Which biaxial strain in the (0001) plane gives Ge2TeSe (R3m) the wanted band gap

Runs with r2SCAN in VASP 6.6.1 were used to locate the biaxial strain in the (0001) plane at which the band gap of Ge2TeSe (R3m) equals 0.45 eV to within 0.02 eV. Before these calculations, the structures had been relaxed with PBEsol. Calculations can only be done at -3, -2, -1 and 0 %.

The first run is at −1 % and gives 0.32 eV. The value is below the target. With a single point the direction is unknown, so I tried −2 % next, which gives 0.15 eV. A straight line through the last two runs reaches the target at about −0.2 %. The nearest available setting is 0 %, which gives 0.45 eV. That meets the target within the tolerance, and the search ends there.